Which of 9 crystals with the spinel structure has a formation energy of -2.89 eV/atom, within 0.10 eV/atom? The formation energy was calculated with WC in SIESTA 5.4.2, one candidate at a time.

The table lists the volume per atom of the candidates, as obtained in earlier calculations.

| candidate | volume per atom (Å³) |
|---|---|
| Al2CuSe4 | 20.72 |
| MgIn2S4 | 22.73 |
| Mg2SnO4 | 11.55 |
| MgSc2S4 | 21.39 |
| Mg2ZrO4 | 11.63 |
| Cr2CuSe4 | 19.71 |
| V2CuSe4 | 19.98 |
| Mg2SiO4 | 9.52 |
| NaTi2O4 | 11.48 |

Earlier data on crystals with the spinel structure point the way here. Those with a larger volume per atom mostly show a higher formation energy.

The search begins with Mg2SnO4, which gives -2.32 eV/atom.

Since the value is too high, the next candidate should have a smaller volume per atom. That is Mg2SiO4, at 9.52 Å³, and it yields -2.86 eV/atom.

This crystal is the one we were looking for, so the search stops here.